### Finding the strain along [0001] under uniaxial stress that gives MnFeSb2O6 (R3) the wanted density

This memo records a search for the strain along [0001] under uniaxial stress at which MnFeSb2O6 (R3) reaches a density of 6.06 g/cm³, give or take 0.01 g/cm³. All runs use PBEsol in VASP 6.6.1. I can run the calculation at 0, +1, +2 and +3 % and at no other setting.

At 0 % the result is 6.22 g/cm³. The value so far is too high. Since stretching a crystal usually lowers its density, I moved to +1 %, which gave 6.17 g/cm³.

A linear estimate from the last two points puts the target near +3.2 %. I ran the closest setting, +3 %, and got 6.06 g/cm³. This is close enough to the target of 6.06 g/cm³, and the search ends after three runs.